This work finds, by r2SCAN calculations with VASP 6.6.1, the thickness of a film with (010) faces for which the mean nearest-neighbour distance of MgZn2O3 (Imm2) equals 1.922 Å to within 0.003 Å. Runs are available at 4.8, 9.7, 14.5 and 19.4 Å and at no intermediate values.

A first calculation at 19.4 Å returns 1.945 Å.

Here the first setting, taken from one end of the range, gave too high a result. Consequently, the search moves to 14.5 Å, which gives 1.938 Å.

Still short of the target after a step in the right direction, the search continues at 4.8 Å, yielding 1.883 Å.

The target lies between the results at 4.8 Å and 14.5 Å, so 9.7 Å is tried next. It gives 1.922 Å.

After four runs, 9.7 Å is found to give 1.922 Å, which meets the target of 1.922 Å.

The table below collects every run reported here, ordered as carried out.

| thickness (Å) | mean nearest-neighbour distance (Å) |
|---|---|
| 19.4 | 1.945 |
| 14.5 | 1.938 |
| 4.8 | 1.883 |
| 9.7 | 1.922 |